Search over strain along [001] under uniaxial stress for the band gap of HfTi3O8 (P2)

Sought: the strain along [001] under uniaxial stress that gives HfTi3O8 (P2) a band gap of 2.562 eV ± 0.010 eV. Method: LDA. Program: VASP. All structures had been relaxed with PBEsol before these calculations. Calculations are available only at -2, -1, 0, +1 and +2 %.

An initial calculation at 0 % gives 2.671 eV. The result lies above the target. To find out which way the value moves, a run at -2 % is made, giving 2.754 eV. A straight line through the last two results puts the target near +2.6 %. At +2 %, the nearest setting available, the value is 2.563 eV. This meets the target within the tolerance. No further runs were made.